Among 15 crystals that contain gallium, a formation energy of −0.9001 eV/atom, within 0.0700 eV/atom, is sought. Each candidate is calculated in turn with PBEsol in Quantum ESPRESSO 7.5.

Earlier calculations give the volume per atom for each candidate, as follows.

```
candidate	volume per atom (Å³)
GaBP2 (P3m1)	15.57
AlGaIn2N4 (I-4)	12.96
GaAgO2 (P6_3/mmc)	11.95
AlGaIn2As4 (P3m1)	25.43
Ga6Sb3As2P (Pm)	25.05
AlGa5Sb6 (P3m1)	28.54
ZnAlGaO4 (Imma)	9.93
Sc4GaN5 (R-3m)	10.79
GaFeO3 (cubic perovskite)	9.94
GaIn3P4 (R3m)	24.09
AlGaSe3 (R-3)	20.74
AlGaIn4Sb6 (Cm)	32.54
HfGa2Co2 (I4/mmm)	14.22
GaCd2AgO4 (Aem2)	14.75
GaBiN2 (R-3m)	12.90
```

Earlier results for crystals that contain gallium show that a larger volume per atom mostly goes with a higher formation energy. This guides the choice of candidates.

For ZnAlGaO4, the first candidate, the formation energy is −2.2760 eV/atom. The value falls short of the target, so the next candidate has a larger volume per atom. GaIn3P4, at 24.09 Å³, gives −0.2268 eV/atom. Following a linear estimate, the target should lie at a volume per atom of about 19.44 Å³. No remaining crystal is closer to this than AlGaSe3, at 20.74 Å³. Its result is −0.6159 eV/atom. The value lies above the target, so GaBP2 is chosen for its smaller volume per atom, 15.57 Å³. It yields −0.1531 eV/atom. Against the rule of thumb, GaBP2 moved the result away from the target. The volume per atom does not decide alone. The next candidate, GaFeO3, has a smaller volume per atom (9.94 Å³), as the last result was too high. It gives −0.9482 eV/atom. This meets the target within the tolerance, so the search ends here with this crystal.